We seek, among 13 crystals that contain zirconium, one with a Debye temperature of 335.62 K (tolerance 10.00 K). Candidates are calculated one by one with PET-OMat-S in UPET. We begin with the volume per atom of each candidate, known from earlier calculations.

| candidate | volume per atom (Å³) |
|---|---|
| Ba2Zr2Ge3O12 (R-3) | 12.767 |
| ZrHf2MoN4 (P3m1) | 11.772 |
| Zr7HfC6N2 (C2/m) | 12.770 |
| Zr3HfN4 (Pm-3m) | 12.010 |
| ZrHfTi2Si8 (C222) | 15.399 |
| ZrSi4GeN8 (I-4) | 11.026 |
| Zr2NCl (P-6m2) | 15.352 |
| Zr2FeCu3 (R-3m) | 14.786 |
| Zr2TeSe (Amm2) | 22.125 |
| SrZrPd2As2 (R3m) | 22.524 |
| ZrN (rock salt) | 12.134 |
| ZrHfC2 (P4/mmm) | 12.793 |
| Zr2Hf2VN5 (R-3m) | 11.356 |

We are guided by earlier results for crystals that contain zirconium: where the volume per atom is larger, the Debye temperature is mostly lower.

The first candidate is Zr7HfC6N2. Its Debye temperature comes out at 656.25 K. Too high, so Zr2TeSe is tried next, with its larger volume per atom of 22.125 Å³. Result: 330.11 K. This is the crystal we were looking for, so the search ends here.